Using PBEsol in Quantum ESPRESSO, I compute the formation energy of one candidate after another among 12 crystals of space group Fm-3m until one is at -3.203 eV/atom to within 0.100 eV/atom.

The mean nearest-neighbour distance for every candidate is known from previous runs. Here they are:

<table>
<tr><th>candidate</th><th>mean nearest-neighbour distance (Å)</th></tr>
<tr><td>Rb2PdCl6</td><td>2.58</td></tr>
<tr><td>TiVCo6N2</td><td>2.01</td></tr>
<tr><td>K2HgBiF6</td><td>2.48</td></tr>
<tr><td>Ba2ScSnO6</td><td>2.24</td></tr>
<tr><td>Cs2GeF6</td><td>2.12</td></tr>
<tr><td>PdPt3</td><td>2.69</td></tr>
<tr><td>Cu6AuPt</td><td>2.60</td></tr>
<tr><td>Ag3Sn</td><td>2.87</td></tr>
<tr><td>Cs2PdCl6</td><td>2.61</td></tr>
<tr><td>AlPb2PS6</td><td>2.47</td></tr>
<tr><td>Na2ScInF6</td><td>2.28</td></tr>
<tr><td>LaYTi2O6</td><td>2.10</td></tr>
</table>

From what I have seen before for crystals of space group Fm-3m, the mean nearest-neighbour distance and the formation energy tend to rise together. I pick candidates on that basis.

The first candidate is Cs2PdCl6, and its formation energy comes out as -1.293 eV/atom. Above target. Next candidate: Ba2ScSnO6, mean nearest-neighbour distance 2.24 Å, which is smaller. It gives -2.604 eV/atom. Linear estimate: mean nearest-neighbour distance about 2.07 Å. Nearest remaining: LaYTi2O6, 2.10 Å. Result: -3.203 eV/atom. Good enough: this crystal meets the target, and it took three runs.